Finding a chosen band gap among crystals that contain nitrogen

Question: which of 8 crystals that contain nitrogen has a band gap of 2.794 eV, within 0.100 eV? The band gap is calculated for one candidate at a time, with HSE03 in VASP. Relaxation of the structures was done separately, with PBE, before the runs listed here. Candidates with their known mean atomic mass:

```
candidate,structure,mean atomic mass (u)
SrSnN2,P4/nmm,59
La4S3N2,Pnnm,76
GaN,wurtzite,42
AlGa5N6,P31m,38
GaAl3N4,Pm,26
ZnSnN2,P3m1,53
Al2GaBN4,Pm,24
ScGaN2,Pmmn,36
```

Guide for the choice: in earlier results for crystals that contain nitrogen, a higher mean atomic mass mostly comes with a smaller band gap.

For AlGa5N6, taken first, the band gap is 3.136 eV. To bring the value down, GaN is chosen (mean atomic mass 42 u, higher). Result: 2.743 eV. That matches. Search done after two runs.